For Al4NiRhMo2 (R-3m), the pressure that gives a lattice parameter a of 4.2813 Å, within 0.0060 Å, is sought with PBE calculations in GPAW. The search is limited to runs at 0, 4, 8 and 12 GPa.

The first run, at 0 GPa, gives 4.3296 Å.

The current value is too high. As pressure usually shortens the lattice parameters, the search steps to 4 GPa and obtains 4.2945 Å.

Not far enough yet. Continuing to 12 GPa gives 4.2345 Å.

One side of the target is at 4 GPa, the other at 12 GPa. The run at 8 GPa, between them, gives 4.2631 Å.

The target of 4.2813 Å lies between the results for 4 GPa and 8 GPa, the two neighbouring settings, and is matched by neither within tolerance, so no setting is found. 4 GPa is closest, with 4.2945 Å. A linear estimate between them gives about 5.7 GPa.

Every run described, listed in order:

```
pressure (GPa),a (Å)
0,4.3296
4,4.2945
12,4.2345
8,4.2631
```